# The biaxial strain in the (0001) plane at which Li2TaNbO6 (R-3) reaches a given band gap

For Li2TaNbO6 (R-3), the question is which biaxial strain in the (0001) plane brings the band gap to 2.64 eV, within 0.01 eV. Runs with PBEsol in VASP settle it. Calculations are available only at the following settings: 0, +1.5, +3 and +4.5 %.

A first calculation at 0 % yields 2.83 eV. The first run used a setting at one end of the available range, and its value came out too high. Only the settings on one side of it therefore remain, and the next is +1.5 %, which gives 2.78 eV. A straight line through the last two points meets the target at about +5.7 %. The nearest available setting, +4.5 %, yields 2.64 eV. The result meets the target of 2.64 eV within the tolerance, which ends the search after three runs.